The aim is to find, among 14 films with (100) faces, a crystal whose electron affinity is 1.19 eV to within 0.10 eV. Each candidate is calculated in turn with PBE using Quantum ESPRESSO.

Here are the values of band gap for the candidates, all from earlier calculations:

```json
[
  {"candidate": "In5As4P(100)", "crystal structure": "I-4m2", "film": "4.3 Å", "band gap (eV)": 1.4},
  {"candidate": "Zn4CdSe5(100)", "crystal structure": "I-4m2", "film": "8.2 Å", "band gap (eV)": 1.6},
  {"candidate": "HfSnO4(100)", "crystal structure": "P-42_1m", "film": "4.8 Å", "band gap (eV)": 2.3},
  {"candidate": "Ga5Sb4As(100)", "crystal structure": "Imm2", "film": "6.5 Å", "band gap (eV)": 0.2},
  {"candidate": "Na3PSe4(100)", "crystal structure": "P-42_1c", "film": "7.4 Å", "band gap (eV)": 2.0},
  {"candidate": "Sr2ZrHfO6(100)", "crystal structure": "I4/m", "film": "11.6 Å", "band gap (eV)": 3.8},
  {"candidate": "BeO(100)", "crystal structure": "P4_2/mnm", "film": "7.0 Å", "band gap (eV)": 5.7},
  {"candidate": "GaIn2AsP2(100)", "crystal structure": "Imm2", "film": "6.2 Å", "band gap (eV)": 0.6},
  {"candidate": "GaAlN2(100)", "crystal structure": "Pmn2_1", "film": "7.9 Å", "band gap (eV)": 2.1},
  {"candidate": "Zn3Te2S(100)", "crystal structure": "I-4m2", "film": "4.2 Å", "band gap (eV)": 1.8},
  {"candidate": "ZrSO(100)", "crystal structure": "P4/nmm", "film": "9.0 Å", "band gap (eV)": 1.6},
  {"candidate": "Cd2SnF6(100)", "crystal structure": "I4/mmm", "film": "7.9 Å", "band gap (eV)": 1.4},
  {"candidate": "Ga3As2N(100)", "crystal structure": "Imm2", "film": "5.7 Å", "band gap (eV)": 0.7},
  {"candidate": "Al4GaP5(100)", "crystal structure": "I-4m2", "film": "3.9 Å", "band gap (eV)": 2.2}
]
```

Earlier results for films with (100) faces show that those with a larger band gap mostly have a smaller electron affinity, which helps guide the choice of the next candidate.

For the first candidate, GaIn2AsP2(100), the calculated electron affinity is 4.54 eV.

That is too high, so the next candidate should have a band gap that is larger: BeO(100), with 5.7 eV. It gives 1.23 eV.

This crystal fits the requirement, so no further candidates need to be checked.